Among 9 crystals of three elements, we are looking for a band gap of 1.408 eV, within 0.060 eV, calculating one candidate after another with PW91 in GPAW. For the geometry, we relied on structures relaxed earlier with PBEsol. The mean atomic mass is already known for every candidate and is listed below.

| candidate | mean atomic mass (u) |
|---|---|
| AlInP2 (Pmn2_1) | 50.94 |
| Ga5InAs6 (Cm) | 76.08 |
| Sc2InN3 (P-3m1) | 41.13 |
| Cd2TeSe (R-3m) | 107.85 |
| Cd4SeS3 (Cm) | 78.10 |
| Mg2ZnO3 (C2/m) | 27.00 |
| TiPtSi (Pnma) | 90.34 |
| GaInSb2 (R3m) | 107.02 |
| Al3Sb2P (Cmc2_1) | 59.24 |

For crystals of three elements, past results suggest that a smaller band gap usually comes with a higher mean atomic mass. We pick candidates with that in mind.

First up is Cd4SeS3, with a band gap of 0.939 eV. The value is too low, so we went for Al3Sb2P, which has a lower mean atomic mass of 59.24 u. It gives 1.381 eV. This is the one we were looking for, found after two runs.